The question addressed here is what thickness of a film with (110) faces gives InSb (zinc blende) a minimum direct gap of 1.231 eV, to within 0.020 eV. Each step is a calculation with HSEsol, carried out in VASP 6.6.1. Before these calculations, all geometries had been optimised using PBE. The available settings are limited to 7, 9.4, 11.7 and 14.1 Å.

The search begins at 14.1 Å, which yields 0.908 eV.

An undershoot at the very first run, which used the outermost setting, leaves a single direction open. Moving one step in that direction, to 11.7 Å, gives 1.026 eV.

Still short of the target, though heading the right way. Continuing to 9.4 Å gives 1.244 eV.

The value is accepted, being within the tolerance, and the search ends.

The table below lists every run described above, in the order in which they were carried out.

| thickness (Å) | minimum direct gap (eV) |
|---|---|
| 14.1 | 0.908 |
| 11.7 | 1.026 |
| 9.4 | 1.244 |